Which of 11 crystals of space group Pmn2_1 that contain oxygen has a minimum direct gap of 4.00 eV, within 0.10 eV? The minimum direct gap is calculated for one candidate at a time. The calculations use HSE06@PBE in GPAW. A separate method was used for the structures. They were relaxed with r2SCAN first. The table below shows the known mean atomic mass of each candidate.

```
candidate,mean atomic mass (u)
LuHO2,51.99
InHO2,36.96
HfSnO4,60.20
ZrGeO4,37.98
GaHO2,25.68
ZrSiO4,30.55
SnSiO4,35.13
ZrHfO4,55.62
AlHO2,15.00
HfWO5,63.19
YHO2,30.48
```

Earlier results for crystals of space group Pmn2_1 that contain oxygen show a trend. Those with a higher mean atomic mass mostly have a smaller minimum direct gap. This guides the choice.

The search begins with GaHO2. The minimum direct gap is 5.09 eV. That is too high. So the next crystal should have a higher mean atomic mass. The choice is InHO2, with a mean atomic mass of 36.96 u. It gives 3.48 eV. Draw a straight line through the last two results. It reaches the target near a mean atomic mass of 33.32 u. The closest remaining candidate is SnSiO4, with 35.13 u. Its result is 3.97 eV. This crystal meets the target of 4.00 eV. The search is complete.